For HfTa2SiC2 (P-3m1), the pressure is varied until the lattice parameter c comes to 9.227 Å within 0.010 Å, with each run calculated by MACE-MPA-0 in MACE. At present, the calculations can be carried out at 0, 2.5, 5 and 10 GPa only.

A first run at 0 GPa comes out at 9.341 Å. So far the result is too high. It is known that pressure usually shortens the lattice parameters. Following this, the search moves to 5 GPa and obtains 9.220 Å.

With this result inside the tolerance, no further runs are needed. An interpolation between the runs gives about 4.71 GPa for exactly 9.227 Å.